Finding the biaxial strain in the (11-20) plane at which PbSb2O6 (P-31m) reaches a wanted density

For PbSb2O6 (P-31m), we ask which biaxial strain in the (11-20) plane gives a density of 6.714 g/cm³, with a tolerance of 0.006 g/cm³, and answer it with PET-MAD-S 1.6 runs in UPET. Runs can be performed at 0, +0.5, +1 and +1.5 %, but not at any intermediate setting.

At 0 %, the first result is 6.795 g/cm³.

Because stretching a crystal usually lowers its density, a value that is too high points toward +1 %. That run gives 6.712 g/cm³.

This lies within the tolerance, which completes the search.